The question is at what share of Ir replaced by Co the volume per atom of Ir (fcc) equals 12.256 Å³, give or take 0.200 Å³. Each run is a PET-OMat-S calculation in UPET. The choice is limited to 0, 25, 50, 75 and 100 %. Settings in between can't be run.

The search begins at 50 %, with a result of 12.613 Å³. The value is above the target. To see which way the setting acts, we try 0 % and get 14.515 Å³. The direction was wrong. A run on the other side, at 100 %, gives 10.868 Å³. The results at 50 % and 100 % lie on either side of the target. A run at 75 %, between the two, gives 11.839 Å³. The search ends without a match. The target of 12.256 Å³ falls between the results for 50 % and 75 %, two neighbouring settings, and neither result is close enough. 50 % comes nearest with 12.613 Å³. Interpolating linearly puts the target at about 62 %.